Target: a maximum zone-centre phonon frequency without LO shift of 786 cm⁻¹, within 10 cm⁻¹, among 10 crystals of three elements. Candidates are calculated one at a time with PET-OMat-S in UPET. Previously calculated volumes per atom of the candidates are as follows.

```
candidate  structure  volume per atom (Å³)
Co2Cu2Ag         R3m                12.748
SrTiO3        I4/mcm                12.234
Sn4PbSe5      I4/mmm                28.269
Y2Sc3N5         R-3m                12.797
HfW5Si9         Fmm2                14.397
CaZrTe3     P6_3/mmc                32.865
Ti3Al2Cu        P2/m                15.523
Li2Al3Ga        Pmmm                17.700
Ti3TaSi4        Pmm2                15.230
NbAl10W         P312                15.834
```

Guide for the choice: in earlier results on crystals of three elements, those with a larger volume per atom mostly had a lower maximum zone-centre phonon frequency without LO shift.

Li2Al3Ga is calculated first: 510 cm⁻¹.

The value is too low. SrTiO3, with a smaller volume per atom of 12.234 Å³, comes next and gives 791 cm⁻¹.

With a target of 786 cm⁻¹, this crystal meets the criterion, and no further crystals are needed.